### Band gap of LuYAl2O6 (P-3m1) as a function of biaxial strain in the (10-10) plane

The aim here is to find the biaxial strain in the (10-10) plane at which LuYAl2O6 (P-3m1) has a band gap of 3.357 eV, within 0.009 eV. The band gap was calculated with PBEsol in CP2K 2026.2. All structures were taken from an earlier relaxation with r2SCAN. The setting can take only the values -2, -1, 0, +1 and +2 %, and no other values were available for the calculations.

At 0 %, the first calculation yields 3.455 eV. The result is too high, but with only one point the direction of change is unknown. A second run at −1 % gives 3.496 eV. Fitting a straight line to the last two points gives an estimate of about +2.4 %. The next run is at the nearest available setting, +2 %, and gives 3.353 eV. This is within the tolerance, so the search is complete.